Our goal here is a density of 5.37 g/cm³ for InN (wurtzite), within 0.20 g/cm³. We vary the share of In replaced by Al and calculate each setting with PBE in VASP. The settings we can actually compute are 0, 37.5, 62.5, 87.5 and 100 %, and that is the full list.

We begin with 87.5 %, which gives 3.84 g/cm³. That is too low, and one run doesn't tell us which way to go, so we try 100 % next, which gives 3.20 g/cm³. The linear estimate from the last two runs puts the target at about 58 %. So we go to 62.5 %, the nearest setting we have, which gives 4.93 g/cm³. We're heading the right way and need to go further, so we run 37.5 % and get 5.77 g/cm³. The target of 5.37 g/cm³ falls between the results for 37.5 % and 62.5 %, two neighbouring settings, but neither result lands within the tolerance. The closer one is 37.5 %, at 5.77 g/cm³. If we draw a straight line between the two results, it reaches 5.37 g/cm³ at about 49 %.